**Selecting a crystal with a set effective hole mass from crystals that contain scandium**

The search covers 10 crystals that contain scandium and looks for an effective hole mass of 1.404 mₑ within 0.040 mₑ. Each candidate is calculated in turn with PW91 in FLEUR. Geometries were relaxed with PBE in a preceding step. Each candidate's band gap, as obtained in earlier calculations, is given here.

```
candidate,band gap (eV)
Sc5Ga2N7 (R-3m),0.6
Sc5In2N7 (R-3m),0.8
ScBiTeO2 (I4mm),0.6
LuSc2AlO6 (R3),4.4
Y2ScInN4 (C2/m),1.0
Y2Sc4AlInN8 (P-1),0.7
Sc5Al2N7 (R-3m),0.3
ScBiSeO2 (I4mm),1.3
Y2Sc2InN5 (R3m),0.6
ScNbO4 (P-4m2),1.9
```

For crystals that contain scandium, the effective hole mass is mostly larger where the band gap is larger, according to earlier results. The next candidate is chosen on this basis. Starting with Y2ScInN4, the result is 0.654 mₑ. Next, with a larger band gap: ScNbO4 (1.9 eV), giving 1.416 mₑ. This crystal is the one sought, and the search ends.